Among 8 crystals with the cubic Laves structure, the aim is to find a crystal with a linear thermal expansion coefficient at 300 K of 4.6 ×10⁻⁶/K, within 0.1 ×10⁻⁶/K. The calculations use PBEsol in VASP and treat one candidate at a time.

Earlier calculations provide the bulk modulus for every candidate, as listed in the table.

```
candidate  bulk modulus (GPa)
ScNi2                   157.9
SrIr2                   168.1
CaIr2                   186.4
HfW2                    236.8
LuAl2                    88.6
BaPt2                   125.0
YNi2                    132.5
LaNi2                   117.0
```

Since earlier results for crystals with the cubic Laves structure show that those with a higher bulk modulus mostly have a smaller linear thermal expansion coefficient at 300 K, the bulk modulus of each candidate offered a guide to where its linear thermal expansion coefficient at 300 K would lie.

For the first candidate, LuAl2, the calculated linear thermal expansion coefficient at 300 K is 11.6 ×10⁻⁶/K. The result lies above the target. The next candidate therefore has a higher bulk modulus: CaIr2, at 186.4 GPa, which gives 10.0 ×10⁻⁶/K. This is too high, so a crystal with a higher bulk modulus is next: HfW2, whose bulk modulus is 236.8 GPa. It gives 4.6 ×10⁻⁶/K. This crystal is the one that was looked for, and the search ends after three runs.